# A search of crystals that contain oxygen for a specified Young's modulus

Using MACE-MPA-0 in MACE, the Young's modulus is calculated for one candidate after another, in order to find which of 14 crystals that contain oxygen reaches 114.93 GPa within 7.00 GPa.

Earlier calculations provide the volume per atom for every candidate, as shown below.

```
candidate  structure  volume per atom (Å³)
CaMgRh4O8      F-43m                 12.27
BaCaMg2O4     P4/mmm                 14.56
CdBi2O6       Pmn2_1                 14.95
ZrWBi2O8          C2                 13.96
ZrNiO3           R-3                 11.82
ZrHfGe2O8      I-4m2                 12.04
Al4GeO8         C2/m                 10.21
HfWO4             Pc                 11.74
ZrHf2SnO8       Immm                 12.89
Cs3PtO2     P4_2/mnm                 29.18
IrMoO5          Amm2                 13.62
LuTaSi2O8      I-4m2                 11.07
BaLiCuO2        Imma                 16.43
CdPdO2          Pmna                 14.54
```

Among crystals that contain oxygen, the Young's modulus has in earlier results mostly fallen as the volume per atom rises, and the search is guided accordingly. The first candidate is BaCaMg2O4, whose Young's modulus comes out as 96.45 GPa. As the value falls short of the target, the next candidate should have a smaller volume per atom. This is ZrHf2SnO8, at 12.89 Å³, which gives 238.92 GPa. A straight line through the last two results puts the target at a volume per atom of about 14.34 Å³. Of the crystals left, CdPdO2 comes nearest, with 14.54 Å³. It gives 84.32 GPa. The last two results, joined by a straight line, point to a volume per atom of about 14.21 Å³. The nearest candidate left is ZrWBi2O8 (13.96 Å³), which gives 113.39 GPa. The search is thus complete: this crystal meets the requirement within the tolerance.